# Selecting among crystals of space group Fd-3m by volume per atom

We seek, among 12 crystals of space group Fd-3m, a crystal whose volume per atom equals 17.625 Å³ to within 0.700 Å³, calculating the volume per atom of each candidate in turn with UPET using PET-OMAD-S.

Each candidate's mean atomic mass, known from the outset, is collected in the table that follows.

```
candidate	mean atomic mass (u)
LiCd	59.7
Si3N4	20.0
Ge2C	52.4
CsAlO2	48.0
LiGa	38.3
ScGaN2	35.7
Ti2C	35.9
SnS2	60.9
Ni3N4	33.2
CsW2S6	77.0
CsW2Se6	108.3
CsW2O6	66.3
```

Among crystals of space group Fd-3m, earlier results indicate that a higher mean atomic mass mostly goes together with a larger volume per atom, which served as a guide in selecting the next candidate. Calculated first, Ge2C has a volume per atom of 14.338 Å³. Since the target is undershot, the next candidate is SnS2, whose mean atomic mass is higher at 60.9 u, and it returns 22.906 Å³. The linear estimate points to a mean atomic mass of about 55.7 u, and among the crystals still available LiCd, at 59.7 u, lies closest. It gives 17.969 Å³. This crystal is therefore the one that was sought, and the search ended there.